Using PBE+D3(BJ) in Quantum ESPRESSO, we work through 13 crystals of two elements, one at a time, in search of a band gap of 5.22 eV within 0.10 eV. The calculations start from crystal structures relaxed with PBEsol. The mean atomic mass of each candidate is already known and appears in the following table.

```
candidate	mean atomic mass (u)
SnC (rock salt)	65.36
SiSe2 (P3_221)	62.01
AgAu (NiAs type)	152.42
SnO2 (P1)	50.24
NaCl (rock salt)	29.22
Al2S3 (Cc)	30.03
CuSe2 (Pnnm)	73.83
RbH (rock salt)	43.24
BeTe (zinc blende)	68.31
CdSe (zinc blende)	95.69
BeCd2 (C2/c)	77.94
GaAg2 (P-62m)	95.15
ZnCu (CsCl type)	64.46
```

For crystals of two elements, earlier results link a higher mean atomic mass to a mostly smaller band gap, and the search relies on this link.

The search starts at GaAg2, whose band gap is 0.00 eV.

Since the result is too low, the next candidate has a lower mean atomic mass. We choose NaCl (29.22 u) and obtain 5.20 eV.

This crystal is the one the search looks for, so it ends here.